We are given 8 crystals that contain arsenic. We look for one whose elastic constant C33 equals 128.1 GPa to within 2.0 GPa. Each candidate is calculated separately with LDA in GPAW.

Earlier calculations give the mean nearest-neighbour distance of each candidate. The table below lists these values.

<table>
<tr><th>candidate</th><th>mean nearest-neighbour distance (Å)</th></tr>
<tr><td>Ga2AsP (P-4m2)</td><td>2.3826</td></tr>
<tr><td>AlTlAsP (P3m1)</td><td>2.4688</td></tr>
<tr><td>RbMg4As2P (P4/mmm)</td><td>2.7297</td></tr>
<tr><td>Al2GaSbAs2 (I-4m2)</td><td>2.4854</td></tr>
<tr><td>GaB2SbAs2 (I-4m2)</td><td>2.1947</td></tr>
<tr><td>Al2AsP (R3m)</td><td>2.3768</td></tr>
<tr><td>Al4SbAs2P (P-42m)</td><td>2.4337</td></tr>
<tr><td>In2AsP (P3m1)</td><td>2.5460</td></tr>
</table>

Among crystals that contain arsenic, a larger mean nearest-neighbour distance mostly goes with a lower elastic constant C33. This is known from earlier results. It helps us choose the next candidate.

Step 1: calculate Al2GaSbAs2. The result is 103.0 GPa. Too low. Next comes Al2AsP, with a smaller mean nearest-neighbour distance of 2.3768 Å. It yields 159.6 GPa. The linear estimate gives a mean nearest-neighbour distance of 2.4372 Å. The best match left is Al4SbAs2P, at 2.4337 Å. The calculation gives 109.0 GPa. A linear estimate from the last two results suggests a mean nearest-neighbour distance of about 2.4122 Å. Among those left, Ga2AsP is nearest, at 2.3826 Å. Its result is 128.8 GPa. That is close enough to 128.1 GPa. This crystal is our answer.